Target density of HfTi2SiO8 (Pmmm): scan in pressure

This section finds the pressure giving HfTi2SiO8 (Pmmm) a density of 5.813 g/cm³, within 0.009 g/cm³, using PBEsol calculations in VASP. The data set contains runs at 0, 2.5, 5 and 7.5 GPa and at no other settings.

Starting value: 5.758 g/cm³ at 0 GPa.

5 GPa is chosen next. The value so far is too low, and pressure raises the density. The run with 5 GPa gives 5.877 g/cm³.

The last two runs, joined by a straight line, give an estimate of 2.3 GPa. At 2.5 GPa, the nearest setting available, the result is 5.819 g/cm³.

The result matches 5.813 g/cm³ within the tolerance. The search ends after three runs.